The exercise asked at which biaxial strain in the (010) plane the in-plane stress of Ta3Mo5 (Pmmm) reached -9.8 GPa, within 1.0 GPa. Calculations with EAM in LAMMPS 22 Jul 2025 were used to answer it. The available settings were -3, -1.5, +1.5 and +3 %, and no calculations were made between or beyond them.

We began at +3 % and obtained 9.9 GPa.

Given a value that was too high, and given that more stretching needs more tensile stress, the search moved to +1.5 %. The calculation returned 5.4 GPa.

A straight line through the last two runs reached the target at about -3.6 %. The nearest available setting was -3 %, which gave -13.7 GPa.

The linear estimate from the last two runs was about -2.1 %. The closest setting available was -1.5 %, and it gave -6.3 GPa.

The settings -3 % and -1.5 % were neighbours, and the target of -9.8 GPa lay between their results. Neither result fell within the tolerance, so the search ended without a match. The closer of the two was -1.5 %, with -6.3 GPa. A straight line between the two results reached the target at about -2.2 %.